### Selecting among crystals with the cubic perovskite structure by band gap

Using G0W0@PBEsol in VASP 6.6.1, we calculate the band gap of 12 crystals with the cubic perovskite structure one by one until a value of 3.13 eV, within 0.10 eV, is found. All structures used here were relaxed beforehand with PBE.

The candidates and their known mean atomic mass are as follows.

| candidate | mean atomic mass (u) |
|---|---|
| CaZrO3 | 36 |
| SnPbO3 | 75 |
| CsSnBr3 | 98 |
| BaZrO3 | 55 |
| RbPbCl3 | 80 |
| CaTiO3 | 27 |
| SrZrO3 | 45 |
| BaTiO3 | 47 |
| CsPbI3 | 144 |
| RbSnBr3 | 89 |
| CaSnO3 | 41 |
| PbTiO3 | 61 |

Earlier results for crystals with the cubic perovskite structure link a higher mean atomic mass to a smaller band gap in most cases, and the candidates are chosen accordingly.

The first candidate is SnPbO3, with a calculated band gap of 2.14 eV. Since the result falls short of the target, the next candidate has a lower mean atomic mass. This is BaTiO3 (47 u), which gives 3.12 eV. This crystal is therefore the one sought, found after two runs.